Target: a minimum direct gap of 3.03 eV for NaLiNb2O6 (R3), within 0.01 eV. The setting varied is pressure, and each run uses vdW-DF-C09 in SIESTA. Only the following settings can be calculated: 0, 2, 4 and 8 GPa.

A first run at 0 GPa yields 2.99 eV. An extreme setting was tried first and gave too low a value. The remaining options all lie on one side, so 2 GPa comes next: 3.03 eV. This is within the tolerance, so the search ends.